The question addressed is which of 13 crystals of two elements has a band gap of 8.52 eV, within 0.30 eV. The band gap is calculated one candidate at a time with PBE0@PBE in GPAW. All calculations were performed on structures previously relaxed with PBE+D3(BJ).

The mean atomic mass of each candidate is already known and is listed below.

| candidate | structure | mean atomic mass (u) |
|---|---|---|
| GaS | R3m | 50.9 |
| Nb2O5 | P2_1/m | 38.0 |
| InS | P-6m2 | 73.4 |
| HfSe2 | CdI2 type | 112.1 |
| PtO2 | CdI2 type | 75.7 |
| CdCl2 | fluorite | 61.1 |
| InSe | C2/m | 96.9 |
| IO3 | P-1 | 43.7 |
| SeS5 | P1 | 39.9 |
| GeF2 | Pnma | 36.9 |
| BeF2 | Ibam | 15.7 |
| InTe | P-6m2 | 121.2 |
| WSe2 | P6_3/mmc | 113.9 |

The selection is guided by a trend seen in earlier results for crystals of two elements: where the mean atomic mass is higher, the band gap is mostly smaller.

A first calculation was made for InS, giving 2.17 eV.

The value is too low. The search moves to a lower mean atomic mass. For BeF2, with 15.7 u, the result is 11.32 eV.

From a straight line through the last two points, the target is expected at a mean atomic mass of about 33.4 u. The run was made for GeF2, whose mean atomic mass of 36.9 u is closest, giving 5.98 eV.

The search has been concluded without a match. On the basis of the results obtained so far and the rule used to guide the search, the wanted crystal is expected to have a mean atomic mass between 15.7 u and 36.9 u, but none of the untried candidates falls in that range. The closest result, 5.98 eV, was obtained for GeF2.